We determine the pressure at which the entropy at 298 K of Au2Bi (cubic Laves) reaches 52.4 J/(K·mol of atoms), within 0.2 J/(K·mol of atoms), using PBEsol calculations in VASP. Calculations are available only at 0, 2, 4 and 6 GPa.

At 0 GPa, the first calculation yields 55.6 J/(K·mol of atoms). The first run sat at the edge of the available settings and exceeded the target. The search therefore moved inward to 4 GPa, where the result was 53.4 J/(K·mol of atoms). The linear estimate from the last two runs places the target near 5.8 GPa. We run at 6 GPa, the closest available setting, and obtain 52.5 J/(K·mol of atoms). This value falls within the tolerance, and no further runs are needed.